Which of 14 crystals of space group P-3m1 that contain nitrogen has a mean nearest-neighbour distance of 2.1041 Å, within 0.0080 Å? Candidates are calculated one after another with PET-OMat-S in UPET. The mean atomic mass of each candidate is already known:

| candidate | mean atomic mass (u) |
|---|---|
| In2PN | 68.7 |
| TiNb2CN2 | 45.6 |
| Zr2VN3 | 45.9 |
| TiNbN2 | 42.2 |
| HfTa2N3 | 97.1 |
| Ti2CrCN2 | 31.3 |
| Ti3CN2 | 30.6 |
| HfNbN2 | 74.9 |
| TiVN2 | 31.7 |
| NbV2N3 | 39.5 |
| ZrNbN2 | 53.0 |
| Ti2MoN3 | 39.0 |
| ZrRuN2 | 55.1 |
| Sc5FeN6 | 30.4 |

Among crystals of space group P-3m1 that contain nitrogen, a higher mean atomic mass has mostly gone with a larger mean nearest-neighbour distance in earlier results, and the search uses this to choose.

1. For Ti2MoN3, the first candidate, the calculation gives 2.1255 Å.
2. With the result too high, Ti2CrCN2 is chosen for its lower mean atomic mass of 31.3 u. It returns 2.1081 Å.

With this result, the crystal sought has been found, and the search stops after two runs.